The task was to find the biaxial strain in the (111) plane at which the volume per atom of MgO (rock salt) reached 10.11 Å³, within 0.03 Å³. This was answered with calculations using rigid-ion Morse in LAMMPS 22 Jul 2025. The available settings were 0, +1.5, +3 and +4.5 %, and no runs were made at other values.

Starting at 0 %, the calculation returned 9.53 Å³. Because stretching a crystal usually gives it more volume, a value that was too low pointed towards +3 %. The run at +3 % gave 9.92 Å³.

From the last two runs, a linear estimate placed the target near +4.5 %. We used the closest available setting, +4.5 %, and obtained 10.10 Å³. With this result inside the tolerance, the search was complete after three runs.